# Locating the pressure that yields a desired density for Si4Ge2SnC3 (R3m)

This section locates the pressure at which the calculated density of Si4Ge2SnC3 (R3m) equals 4.72 g/cm³, within 0.01 g/cm³. All runs use PET-MAD-S 1.6 in UPET. Only the settings 0, 2, 4, 6 and 8 GPa are admissible for the calculations.

The search begins at 4 GPa, with a result of 4.59 g/cm³. The value obtained so far is too low. It is known that pressure raises the density, so the search moves to 6 GPa and obtains 4.66 g/cm³. A straight line through the last two runs reaches the target at about 7.7 GPa. The nearest available setting, 8 GPa, gives 4.72 g/cm³. The search is complete after three runs, since this value matches the target within the tolerance.